Selecting a candidate by density from crystals that contain titanium

Question: which of 12 crystals that contain titanium has a density of 8.459 g/cm³, within 0.200 g/cm³? The density is calculated for one candidate at a time with r2SCAN in the unnamed plane-wave code. Known values of mean atomic mass for all candidates are given in the following table.

<table>
<tr><th>candidate</th><th>mean atomic mass (u)</th></tr>
<tr><td>LiTi2BiO6 (P4/mmm)</td><td>40.8</td></tr>
<tr><td>Ti4Al5Ag (P4/mmm)</td><td>43.4</td></tr>
<tr><td>ZrHfTi2O8 (P2)</td><td>41.1</td></tr>
<tr><td>TiNi2Pt (Heusler)</td><td>90.1</td></tr>
<tr><td>TiAl3Co4 (Im-3m)</td><td>45.6</td></tr>
<tr><td>TiBeCo2 (Heusler)</td><td>43.7</td></tr>
<tr><td>ZrTiGe (P4/nmm)</td><td>70.6</td></tr>
<tr><td>HfTi3N4 (Cmmm)</td><td>47.3</td></tr>
<tr><td>Ti5SnP6 (C2/m)</td><td>45.3</td></tr>
<tr><td>TiTa3Si6Ge2 (C2)</td><td>75.4</td></tr>
<tr><td>Li8TiO6 (P6_3cm)</td><td>13.3</td></tr>
<tr><td>TiRuMo2N4 (P3m1)</td><td>49.6</td></tr>
</table>

For crystals that contain titanium, earlier results link a higher mean atomic mass to a higher density in most cases. The choice of candidates follows that trend.

ZrHfTi2O8 was calculated first and gives 5.343 g/cm³. The value is below target. A higher mean atomic mass should help, so ZrTiGe (mean atomic mass 70.6 u) was run next and gives 6.343 g/cm³. With the result too low, the search moves to TiNi2Pt, whose mean atomic mass is 90.1 u, a higher value. It yields 11.660 g/cm³. Drawing a straight line through the last two points places the target near a mean atomic mass of 78.4 u. TiTa3Si6Ge2 (75.4 u) is nearest among those left and gives 8.481 g/cm³. That matches the target of 8.459 g/cm³, and the search ends after four runs.